Finding the number of layers that gives Ga2TeSe (R3m) a chosen minimum direct gap

We look for the number of layers at which the minimum direct gap of Ga2TeSe (R3m) reaches 0.95 eV within 0.04 eV, and answer this with PBE+D3(BJ) calculations in VASP 6.6.1. The available settings are 1, 2, 3 and 4 layers, and no others.

We start at 1 layer and obtain 1.24 eV. A first result above the target at the outermost setting leaves only one direction open. The search therefore turns to 3 layers and finds 0.68 eV.

The runs at 1 layer and 3 layers enclose the target. A run at 2 layers, between them, yields 0.96 eV. The result meets the target within the tolerance, and the search stops after three runs.